The volume per atom of Co4Ru2WMo (Amm2) is to be brought to 12.34 Å³, within 0.02 Å³. The required biaxial strain in the (001) plane is found by runs with PBEsol, done in VASP 6.6.1. Available settings: 0, +1, +2 and +3 %. No other settings can be run.

The starting point is 0 %. There, 12.03 Å³ is found. +2 % is chosen next. The reason is that the current value is too low and stretching a crystal usually gives it more volume. The run at +2 % gives 12.35 Å³. This is within the tolerance, and the search ends. If the runs are interpolated, 12.34 Å³ is reached at about +1.94 %.